### Which of the crystals that contain phosphorus has the band gap we want

You wanted to know which of the 9 crystals that contain phosphorus has a band gap of 0.73 eV, within 0.03 eV. Since the band gap has to be calculated for one candidate at a time, I ran them one after another with r2SCAN+D3(BJ) in the unnamed plane-wave code. The crystal structures themselves had been relaxed beforehand with r2SCAN. The mean atomic mass was known beforehand for all candidates, and I have listed it in the table below.

| candidate | structure | mean atomic mass (u) |
|---|---|---|
| In3AsP2 | P3m1 | 80.2 |
| Ga2In4As3P3 | Cm | 76.4 |
| In5Sb2P3 | Imm2 | 91.1 |
| AlGa3P2N2 | Cm | 40.8 |
| Ga6As3P2N | Cm | 59.9 |
| Ga3In3Sb2As2P2 | Pmn2_1 | 84.1 |
| Ga5Sb2P3 | R3m | 68.5 |
| Al6As3P2N | Cm | 38.6 |
| Ga3In3Sb2As2P2 | Pmm2 | 84.1 |

Among crystals that contain phosphorus, a higher mean atomic mass has mostly gone with a smaller band gap in earlier results, which helped decide which candidate to try.

The search began with Ga6As3P2N, at 0.00 eV. The value fell short, so I went on to Al6As3P2N, whose mean atomic mass of 38.6 u is lower. It came out at 0.74 eV. This is therefore the crystal the search was meant to find, reached after two runs.